### Minimum direct gap as a selection criterion for crystals of three elements

Candidates are drawn from 9 crystals of three elements, and for each in turn the minimum direct gap is calculated with LDA in VASP 6.6.1. The aim is a value of 1.213 eV, within 0.100 eV.

The known mean atomic masses of the candidates are as follows.

| candidate | mean atomic mass (u) |
|---|---|
| ZrSnO3 (cubic perovskite) | 51.59 |
| Bi2SeO2 (I4/mmm) | 105.79 |
| ZnBe5O6 (Cm) | 17.20 |
| Zr2SN2 (P6_3/mmc) | 48.50 |
| Ge5Te4S (Cm) | 90.56 |
| HfSi3O8 (P3m1) | 32.56 |
| WSeS (P6_3mc) | 98.29 |
| RbLaO2 (R-3m) | 64.09 |
| OsSbSe (P2_1/c) | 130.32 |

The choice is guided by earlier results for crystals of three elements, in which a higher mean atomic mass is mostly accompanied by a smaller minimum direct gap. The first calculation, for ZnBe5O6, yields 4.602 eV. The result exceeds the target. The next candidate is therefore Bi2SeO2, whose mean atomic mass is higher at 105.79 u, and it yields 1.527 eV. With the result above the target, OsSbSe follows, having a mean atomic mass of 130.32 u, which is higher. Its result is 1.282 eV. As the value meets the target of 1.213 eV within the tolerance, the search ends with this crystal.